Search for the pressure that yields a target lattice parameter b in TiAl6Ni (C2/m)

The pressure at which the lattice parameter b of TiAl6Ni (C2/m) reaches 3.780 Å, within 0.010 Å, is determined from LDA calculations performed with CP2K 2026.2. Runs could be performed at 0, 2.5, 5 and 10 GPa only.

The first run, at 0 GPa, gives 3.868 Å. 5 GPa was tried next, because the value so far was too high and pressure usually shortens the lattice parameters. It gave 3.804 Å. The last step went in the right direction but not far enough, so 10 GPa is tried next, giving 3.749 Å. No setting meets the tolerance. The neighbouring settings 5 GPa and 10 GPa give results either side of the target of 3.780 Å, but neither lies close enough. The nearer is 5 GPa, with 3.804 Å, and a straight line between the two results reaches 3.780 Å at about 7.2 GPa.